**Finding the strain along [100] under uniaxial stress that gives PdPtGe2 (Pmn2_1) a chosen density**

For PdPtGe2 (Pmn2_1), the question is at which strain along [100] under uniaxial stress the density reaches 11.11 g/cm³, within 0.01 g/cm³. Calculations with PBE in the unnamed code answer it one run at a time. Only the following settings can be computed: -1, 0, +1 and +2 %.

The search opens at 0 %, with a result of 11.08 g/cm³. It is known that stretching a crystal usually lowers its density. Because the result obtained so far is too low, the next run uses -1 %, and it yields 11.11 g/cm³. The value now falls within the accepted range around the target, so the search is complete after two runs.